## Share of B replaced by Al as a route to a target maximum zone-centre vibration frequency in BN (zinc blende)

The share of B replaced by Al is varied until the maximum zone-centre vibration frequency of BN (zinc blende) comes to 1026.2 cm⁻¹, within 20.0 cm⁻¹. The runs use PBEsol in Quantum ESPRESSO. A run can be set up at 0, 25, 50, 75 and 100 %, but not at any other setting.

The search starts at 100 %. The result is 705.0 cm⁻¹. The first result, from a setting at the edge of the range, falls short of the target. What is left lies on one side of that setting. The run with 50 % follows, and its result is 937.6 cm⁻¹. A linear estimate from the last two runs points to about 31 %. The closest setting on offer is 25 %. It gives 1019.9 cm⁻¹. That meets the target within the tolerance, so the search finishes with three runs.